**Search for a target maximum zone-centre phonon frequency without LO shift among crystals that contain platinum**

Calculations with PET-OMat-S in UPET 0.3.1, carried out for one candidate at a time, are used to find which of 12 crystals that contain platinum has a maximum zone-centre phonon frequency without LO shift of 292.23 cm⁻¹ within 7.00 cm⁻¹.

The mean atomic mass of each candidate is already known and is listed below.

| candidate | structure | mean atomic mass (u) |
|---|---|---|
| NiPt7Si8 | Pm | 103.1 |
| Fe3Ni5Pt4 | Amm2 | 103.4 |
| Cs4CrPtF12 | R-3m | 55.9 |
| VPd2PtSi4 | Pm | 71.4 |
| CoNi6Pt | P4/mmm | 75.8 |
| Al2Pt | I4/mmm | 83.0 |
| Al2GaPd2Pt | Cmmm | 88.6 |
| Al6CoPtRu4 | P4/mmm | 68.3 |
| PdPtSiGe | P2_1 | 100.6 |
| Ag2PtIr | P4/mmm | 150.8 |
| Al3CoCuPt | P4mm | 66.4 |
| Fe2Ni3Pt3 | P4mm | 109.1 |

Earlier calculations on crystals that contain platinum indicate that mean atomic mass and maximum zone-centre phonon frequency without LO shift mostly move in opposite directions: a higher mean atomic mass usually accompanies a lower maximum zone-centre phonon frequency without LO shift. The candidates are chosen accordingly. The initial calculation, for Al6CoPtRu4, yields 359.65 cm⁻¹. Since the result is too high, Al2GaPd2Pt is chosen next for its higher mean atomic mass (88.6 u). Its calculation yields 287.52 cm⁻¹. This crystal is therefore the one sought, and the search ends.